The goal is a crystal with a minimum optical phonon frequency of 78 cm⁻¹, within 4 cm⁻¹, from a pool of 11 crystals that contain gallium. Calculations with PET-OMat-S, run in UPET 0.3.1, check the candidates one by one.

The following table lists the bulk modulus of the candidates, known from earlier calculations.

```
candidate   structure  bulk modulus (GPa)
Ga2Fe9Ge       I4/mmm                 113
Ga8As3P5           Pm                  68
GaAlSb2          P2/m                  43
AlGa6Sb7          R3m                  46
NbGa12           Im-3                  63
GaCo4AuS8       F-43m                 108
MnGa4FeO8       F-43m                 159
GaIn4As3P2        R3m                  53
Mn3Ga           Pm-3n                 177
Li2VGaO4         C2/m                 122
Ga6AsN5          P31m                 136
```

The search is guided by earlier results for crystals that contain gallium, in which a higher bulk modulus usually came with a higher minimum optical phonon frequency.

First up is Ga2Fe9Ge, which gives 92 cm⁻¹. The value is above the target, so the next choice is GaCo4AuS8, with a lower bulk modulus of 108 GPa, and it gives 80 cm⁻¹. This time the value, 80 cm⁻¹ for GaCo4AuS8, lies within tolerance, so the search stops after two runs.